Matching a target volume per atom within a set of crystals that contain palladium

We search 10 crystals that contain palladium for a crystal with a volume per atom of 18.9 Å³, accepting deviations up to 0.3 Å³. Each candidate is calculated separately with SevenNet-l3i5 in SevenNet.

The candidates are listed below together with their mean atomic mass, which is known beforehand.

\begin{tabular}{lr}
\hline
candidate & mean atomic mass (u) \\
\hline
CoNi2Pd (F-43m) & 71 \\
Cu6PdRuN2 (P4/mmm) & 62 \\
PdN2 (I4\_1/amd) & 45 \\
CoPd2RuGe2 (P-6m2) & 86 \\
NaLaPd10 (P6/mmm) & 102 \\
Ca6Ti2CoPdO12 (R32) & 32 \\
Ni3Pd2 (C2/m) & 78 \\
Co3Ni7PdPt (Pmmm) & 74 \\
InAu2Pd (P3m1) & 154 \\
Ni2PdSi3 (P4mm) & 51 \\
\hline
\end{tabular}

Among crystals that contain palladium, a higher mean atomic mass has in earlier results mostly gone together with a larger volume per atom. The search uses this to decide which candidate to try. We begin with Ni3Pd2, and the calculation gives 12.8 Å³. To raise the value toward the target, a crystal with a higher mean atomic mass is chosen next: InAu2Pd, at 154 u, which gives 18.7 Å³. Since the value falls inside the tolerance, the search ends here with this crystal as the one sought.